The aim is an estimated Vickers hardness of 9.37 GPa, within 0.70 GPa, among 12 crystals of space group R3m that contain carbon. Each candidate gets its own PET-OMat-S calculation in UPET.

Formation energies for each candidate, from earlier calculations:

| candidate | formation energy (eV/atom) |
|---|---|
| Si7Ge4C3 | 0.316 |
| Si3Ge3SnC | 0.273 |
| Si2Ge3Sn2C | 0.496 |
| Si4GeC5 | −0.127 |
| Si4SnC5 | 0.054 |
| Si6SnC | 0.261 |
| Si8GeC | 0.194 |
| Si9C | 0.181 |
| Si5Ge3Sn3C5 | 0.466 |
| Ge5Sn2C | 0.306 |
| SiGe3Sn3C | 0.329 |
| SiGe3C | 0.458 |

For crystals of space group R3m that contain carbon, past results show a higher formation energy usually together with a lower estimated Vickers hardness. Candidates are picked accordingly.

The search starts with SiGe3C, whose estimated Vickers hardness comes out at 7.91 GPa.

The result lies below the target, so the search moves to a lower formation energy. SiGe3Sn3C, at 0.329 eV/atom, gives 4.83 GPa.

Moving on, since the result for SiGe3Sn3C went away from the target and does not fit the tendency. The formation energy does not settle everything. With the value too low, Si8GeC comes next for its lower formation energy of 0.194 eV/atom, and it gives 8.59 GPa.

The two most recent results, joined by a straight line, point to a formation energy of roughly 0.166 eV/atom. Si9C, with 0.181 eV/atom, is the nearest remaining candidate, and its calculation gave 8.92 GPa.

Close enough to 9.37 GPa. This crystal is the one, found after four runs.